## Screening crystals that contain oxygen by minimum direct gap

Which of 13 crystals that contain oxygen has a minimum direct gap of 1.955 eV, within 0.200 eV? I calculate the minimum direct gap with r2SCAN in GPAW, one candidate at a time.

Earlier calculations provide the volume per atom for each candidate, as follows.

```
candidate      structure  volume per atom (Å³)
SnO2            P4_2/nmc                  11.4
Li3ClO             Pm-3m                  11.7
Zn2PHO5              P-1                  10.8
Ca2TaBiO6          Fm-3m                  15.1
CaTiO3              Imma                  11.3
Si2Sn2SO7             Cm                  12.8
MgO            CsCl type                   9.1
Li2O        antifluorite                   8.2
GeO2              P3_121                  13.5
ZnSnO2              Imma                  17.2
HfSiO4           P-42_1m                  10.1
Ga3InB4O12           R32                   9.5
HfGeSO2           P4/mmm                  16.8
```

Among crystals that contain oxygen, those with a larger volume per atom have mostly shown a smaller minimum direct gap in earlier results. I relied on this when selecting candidates. CaTiO3 comes first, and its minimum direct gap is 2.715 eV. To bring the value down, I pick GeO2, with a larger volume per atom (13.5 Å³), and get 4.124 eV. Contrary to the rule of thumb, GeO2 took the value further from the target. The volume per atom clearly does not decide everything, and I go on. To bring the value down, I pick ZnSnO2, with a larger volume per atom (17.2 Å³), and get 2.137 eV. This is the crystal I was looking for.